This workflow searches 10 crystals that contain magnesium for one whose density equals 2.8 g/cm³ to within 0.1 g/cm³, calculating candidates one after another with PBE in the unnamed code. The table below gives the mean atomic mass of each candidate, which is available before the search begins.

```
candidate     structure  mean atomic mass (u)
Mg3Cd2Te5         I-4m2                    94
Mg3Se4            P-3m1                    56
MgW2Br4O4            Pm                    71
MgH           rock salt                    13
Mg5Te2           P4/mmm                    54
MgB12             F-43m                    12
MgCd2Se          P4/nmm                    82
Mg2CdSe3         P6_3mc                    66
Mg7Te             P-6m2                    37
Mg2Sn      antifluorite                    56
```

Earlier results for crystals that contain magnesium indicate that a higher mean atomic mass mostly goes with a higher density, and the workflow uses this to choose among the candidates.

The first candidate is Mg3Se4, whose density comes out as 4.1 g/cm³. With the last result too high, Mg7Te is chosen next for its lower mean atomic mass of 37 u. Its calculation gives 2.5 g/cm³. This is too low, so the next candidate should have a higher mean atomic mass. The choice is Mg5Te2, whose mean atomic mass is 54 u, and it gives 3.4 g/cm³. The search finishes without success after three runs. The computed values, read together with the selection rule, narrow the expected mean atomic mass to the range from 37 u to 54 u, and no candidate that has not yet been run lies within it. The closest of the completed calculations was for Mg7Te, which gave 2.5 g/cm³.